Screening crystals of space group Pm by Debye temperature

This search looks for a crystal among 12 crystals of space group Pm whose Debye temperature comes to 704.1 K, to within 10.0 K. Each is calculated in turn with PET-OMat-S in UPET. Candidates with their known mean atomic mass:

```
candidate,mean atomic mass (u)
Nb3Ru3Si2GeSn,82.94
CoNi3Si2Ge2,54.56
CoPtSiGe,88.68
Co3PtSi4,60.53
Al8GaInP10,35.51
CoNi2IrSi4,60.11
Ni3IrSi2Ge2,71.22
Cr3Ru3P2,65.14
Zr3VRuMoSi3,67.32
Si5SnN8,26.51
Fe3Co4Pd,63.71
Y2Sc5InN8,39.34
```

Earlier results for crystals of space group Pm show that a higher mean atomic mass mostly comes with a lower Debye temperature. This guides the choice of candidate.

Starting point CoNi3Si2Ge2, result 432.0 K. The result is below target, so Si5SnN8, with a lower mean atomic mass of 26.51 u, is next. It gives 705.5 K. Match found after two runs: this is the crystal that was sought.